## The Debye temperature of crystals of three elements and the search for a target value

This section asks which of 14 crystals of three elements reaches a Debye temperature of 591 K, to within 20 K. Candidates are calculated one by one with r2SCAN in the unnamed plane-wave code.

The mean atomic mass of each candidate is already known and listed below.

| candidate | structure | mean atomic mass (u) |
|---|---|---|
| LuAl3O6 | R3 | 35.19 |
| MnCoF6 | R-3 | 28.48 |
| LaSc3N4 | Cmmm | 41.23 |
| NaBiO3 | R3c | 55.99 |
| V6AlSn | Pm-3 | 56.42 |
| HfTiN2 | Pmmn | 63.59 |
| Ga3AlN4 | Pm | 36.52 |
| WMo2Si6 | C222 | 60.47 |
| TaAlCo2 | P4/mmm | 81.45 |
| Zr3MoN4 | P-6m2 | 53.21 |
| NaMgSb | P4/nmm | 56.35 |
| HgZnTe2 | P6_3mc | 130.29 |
| ZnNiSn2 | P-3m1 | 90.37 |
| W3MoO12 | Im-3m | 52.47 |

Earlier results for crystals of three elements show that those with a higher mean atomic mass mostly have a lower Debye temperature. This guides the choice of candidates.

The first candidate is HgZnTe2. Its Debye temperature comes out as 171 K.

A result that is too low calls for a lower mean atomic mass. The candidate HfTiN2 has 63.59 u. It yields 595 K.

The target was 591 K, and this result lies within the tolerance. This crystal is therefore the one that was sought.